The task is to set the biaxial strain in the (100) plane so that the mean nearest-neighbour distance of Si3Ge5 (Pmm2) is 2.374 Å, give or take 0.002 Å. We use r2SCAN calculations in VASP. The runs are limited to -1.5, -0.75, 0, +0.75 and +1.5 %.

At +1.5 %, the first run gives 2.415 Å. The result was too high, so the setting had to change. From physics, stretching a crystal usually moves its atoms apart. This points to +0.75 %, which gave 2.405 Å.

A linear estimate from the last two runs gives about −1.57 %. The closest setting we have is −1.5 %. The run there gives 2.375 Å. That is close enough to the target of 2.374 Å. The search stops here.